## Picking from crystals of space group Pm by effective hole mass

The aim is a crystal with an effective hole mass of 0.34 mₑ, within 0.04 mₑ, chosen from 13 crystals of space group Pm. Candidates are calculated one by one with PBEsol in VASP. From earlier calculations I already know the minimum direct gap of each candidate:

```json
[
  {"candidate": "AlGa2InAs4", "minimum direct gap (eV)": 0.457},
  {"candidate": "Ga5In3N8", "minimum direct gap (eV)": 0.761},
  {"candidate": "Zr2SnPb3O9", "minimum direct gap (eV)": 2.728},
  {"candidate": "HgSiH2O4", "minimum direct gap (eV)": 1.165},
  {"candidate": "Zn2Pb2Te3S", "minimum direct gap (eV)": 0.342},
  {"candidate": "Sc2Al3B3N8", "minimum direct gap (eV)": 2.109},
  {"candidate": "CsRbGe2I6", "minimum direct gap (eV)": 2.265},
  {"candidate": "Hg2Pb6Se5S3", "minimum direct gap (eV)": 0.794},
  {"candidate": "NaLiLa2Sn4O12", "minimum direct gap (eV)": 2.324},
  {"candidate": "AlGa5P6", "minimum direct gap (eV)": 1.492},
  {"candidate": "AlGa5N6", "minimum direct gap (eV)": 2.037},
  {"candidate": "MgZn3Se4", "minimum direct gap (eV)": 1.446},
  {"candidate": "Al3Ga2In3N8", "minimum direct gap (eV)": 1.111}
]
```

I rely on a pattern seen earlier for crystals of space group Pm: those with a larger minimum direct gap mostly show a larger effective hole mass.

For NaLiLa2Sn4O12, the first candidate, I find 2.57 mₑ. Too high, then. I move to Zn2Pb2Te3S, whose minimum direct gap is smaller at 0.342 eV, and get 0.35 mₑ. That meets the target 0.34 mₑ within the tolerance, so the search ends with this crystal.